The volume per atom of crystals that contain strontium: a search for a target value

Which of 9 crystals that contain strontium has a volume per atom of 17.230 Å³, within 0.500 Å³? To find out, the volume per atom is calculated for one candidate at a time with AM05 in VASP 6.6.1. The following table gives the known mean atomic mass of each candidate.

| candidate | structure | mean atomic mass (u) |
|---|---|---|
| Sr2ZrTiO6 | P4mm | 41.0 |
| Sr2ZrTiO6 | Pmm2 | 41.0 |
| Sr2ZrHfO6 | P4/mmm | 54.1 |
| SrSiAs | R3 | 63.5 |
| Sr2ZrSnO6 | I4/m | 48.1 |
| SrAl2InAs | P3m1 | 66.3 |
| Sr2H2BrCl | P4mm | 48.8 |
| SrTiFe2O6 | R32 | 34.3 |
| SrCd2Sb2 | P-3m1 | 111.2 |

For crystals that contain strontium, earlier results suggest that the mean atomic mass and the volume per atom tend to rise together: a higher mean atomic mass mostly comes with a larger volume per atom. This guides the choice of candidates.

1. The search begins with SrTiFe2O6, which yields 10.486 Å³.
2. Since the value lies below the target, we turn to a crystal with a higher mean atomic mass, namely SrSiAs with 63.5 u, and obtain 25.285 Å³.
3. A linear estimate from the last two results places the target at a mean atomic mass of roughly 47.6 u. Among those left, Sr2ZrSnO6, with 48.1 u, is nearest, and its result is 13.581 Å³.
4. A straight line through the last two results puts the target at a mean atomic mass of about 52.9 u. Of the candidates left, Sr2ZrHfO6 comes nearest, at 54.1 u, and it gives 13.978 Å³.

At this point the search comes to an end without finding the crystal it was after. Both the guiding rule and the earlier results indicate a mean atomic mass between 54.1 u and 63.5 u, but among the candidates not yet tried there is none whose mean atomic mass lies between these bounds. The closest of the computed values was that of Sr2ZrHfO6, namely 13.978 Å³.